**Pressure as a handle on the mean nearest-neighbour distance of AlGaIn2As4 (P3m1)**

Let's find, for AlGaIn2As4 (P3m1), the pressure at which the mean nearest-neighbour distance is 2.5085 Å, allowing 0.0030 Å either way. The calculations are done with PBEsol in GPAW. Before guessing, remember that the setting can only be 0, 1.5, 3 and 6 GPa, because those are the runs we are able to do.

First we try 6 GPa, which gives 2.4420 Å. With the value too low, and given that pressure usually brings the atoms closer together, the next setting to try is 3 GPa. It gives 2.4709 Å. If the change were linear, the target would be at about -0.9 GPa. Nearest to that is 0 GPa, and the run there gives 2.5068 Å. So 0 GPa is our answer, with 2.5068 Å, found in three runs.

Below is every run from the steps above, kept in the order they happened.

```
pressure (GPa)  mean nearest-neighbour distance (Å)
6                                            2.4420
3                                            2.4709
0                                            2.5068
```